To find a bulk modulus of 49.30 GPa within 5.00 GPa among 12 crystals that contain barium, we calculated the candidates one at a time with PET-OMat-S in UPET.

The mean nearest-neighbour distance of every candidate is already known from earlier calculations:

| candidate | mean nearest-neighbour distance (Å) |
|---|---|
| Ba2NbAlSe6 (P4/mmm) | 2.74 |
| BaInCuH6 (F-43m) | 1.95 |
| Ba2Cu3As2O2 (I4/mmm) | 2.38 |
| RbKBaSr5 (Amm2) | 4.31 |
| BaSrHf2O6 (P4/mmm) | 2.26 |
| Ba2FeTeO6 (Fm-3m) | 2.18 |
| BaCrSb2 (I4/mmm) | 3.07 |
| BaSrTa2O6 (P4/mmm) | 2.21 |
| Ba2NiB6O12 (R-3) | 1.53 |
| BaSrIn4As4 (P-3m1) | 2.86 |
| BaTiGa4 (P6/mmm) | 2.75 |
| Ba2TaFeO6 (P4/mmm) | 2.17 |

Among crystals that contain barium, a larger mean nearest-neighbour distance has mostly gone with a lower bulk modulus in earlier results, and the search uses that as a guide.

Starting with Ba2TaFeO6, we get 142.44 GPa. Since that is too high, we pick BaSrIn4As4, whose mean nearest-neighbour distance is larger at 2.86 Å. Its result is 40.66 GPa. From the last two results, a straight line suggests a mean nearest-neighbour distance of roughly 2.80 Å. We try BaTiGa4 (2.75 Å), the nearest remaining, and get 52.96 GPa. This is the crystal the search was after, found after three runs.